Which share of S replaced by Te gives Cu2HgGeS4 (I-42m) the wanted density

Target: a density of 6.333 g/cm³, within 0.060 g/cm³, for Cu2HgGeS4 (I-42m). Setting varied: share of S replaced by Te. Method: PBEsol in GPAW 26.7.0. Calculations are available only at 0, 25, 50, 75 and 100 %.

A first calculation at 25 % returns 6.015 g/cm³. The value lies below the target. With one point the direction is unknown, so a second run follows at 50 %, giving 6.321 g/cm³. The result lies close enough to 6.333 g/cm³, within the tolerance, and the search is complete.